### Biaxial strain in the (010) plane as a means of adjusting the volume per atom of BiPO4 (Cmcm)

The aim was to find the biaxial strain in the (010) plane that brings the volume per atom of BiPO4 (Cmcm) to 13.9 Å³, within 0.1 Å³. The calculations used PBEsol in SIESTA 5.4.2. The accessible settings are restricted to 0, +0.75, +1.5 and +2.25 %.

The first run, at +0.75 %, gave 13.5 Å³.

So far the result is too low. It is known that stretching a crystal usually gives it more volume. The search therefore moves to +1.5 %. There the value is 13.7 Å³.

Drawing a straight line through the last two results gives about +2.25 % for the target. The closest setting available, +2.25 %, gave 13.9 Å³.

This meets the tolerance. In total, the search required three runs.